Finding the pressure at which Rb (bcc) reaches a target volume per atom

The task is to find the pressure at which Rb (bcc) has a volume per atom of 87.6 Å³, to within 2.0 Å³. Calculations with PBEsol, performed in the unnamed code, provide the answer. The setup permits calculations at 0, 0.7, 7.5 and 10 GPa, and no other values can be chosen.

The first run, at 10 GPa, gives 37.4 Å³. The value obtained so far is too low. Since pressure lowers the volume per atom, the next run uses 0.7 GPa, which gives 72.8 Å³. The last step went in the right direction but not far enough, so the next run is made further on, at 0 GPa. It gives 86.5 Å³. With this value the target of 87.6 Å³ is met within the tolerance, and the search is finished.